Selection of a crystal with a target formation energy from crystals that contain tantalum

Calculations with PET-OMat-S in UPET were performed for one candidate at a time, in order to identify among 12 crystals that contain tantalum one whose formation energy is −0.1537 eV/atom, within 0.0100 eV/atom.

The mean nearest-neighbour distance of each candidate, as known from earlier calculations, is listed in the following table.

\begin{tabular}{lr}
\hline
candidate & mean nearest-neighbour distance (Å) \\
\hline
TaCoRhRu (Pmmm) & 2.6833 \\
TiTaCuRu (P4mm) & 2.6561 \\
Ta2NbMo3 (P4/mmm) & 2.7982 \\
Ta5NbPtIr (Pmm2) & 2.6509 \\
TaCuS3 (Amm2) & 2.3728 \\
Ta3Nb3C2N4 (Pmm2) & 2.2282 \\
Ti2TaNbSi8 (C222) & 2.5496 \\
Ta2Nb2SbAs4P3 (Cm) & 2.6010 \\
Ta2Nb2WC5 (R-3m) & 2.2165 \\
Ta2NbP3 (P-3m1) & 2.5268 \\
TaFeSb (half-Heusler) & 2.5778 \\
TaAuN2 (R-3m) & 2.0832 \\
\hline
\end{tabular}

The selection was guided by earlier results for crystals that contain tantalum, in which a larger mean nearest-neighbour distance is mostly accompanied by a higher formation energy.

The search was begun with TaCuS3, for which −0.4259 eV/atom was obtained. Too low a result led to the choice of a crystal with a larger mean nearest-neighbour distance, namely TaCoRhRu (2.6833 Å), which yielded −0.3233 eV/atom. As the value fell short of the target, Ta2NbMo3, whose mean nearest-neighbour distance is larger at 2.7982 Å, was calculated next and gave −0.1515 eV/atom. This crystal is thus the one that was looked for, and no further candidates were calculated.